Dependence of the mean nearest-neighbour distance of Ni3PtSi2Ge2 (Pm) on the biaxial strain in the (001) plane

Calculations with PBE, performed in the unnamed plane-wave code, are used to find the biaxial strain in the (001) plane at which Ni3PtSi2Ge2 (Pm) has a mean nearest-neighbour distance of 2.3546 Å, allowing a deviation of 0.0004 Å. Calculations are available only at the settings -0.75, 0, +0.75 and +1.5 %.

At 0 %, the first calculation yields 2.3522 Å. The value so far is too low. Since stretching a crystal usually moves its atoms apart, the next run used +0.75 %, which gave 2.3549 Å. Since this value is within the tolerance of the target value, no further runs are needed. If the results are interpolated, the setting that gives exactly 2.3546 Å is about +0.667 %.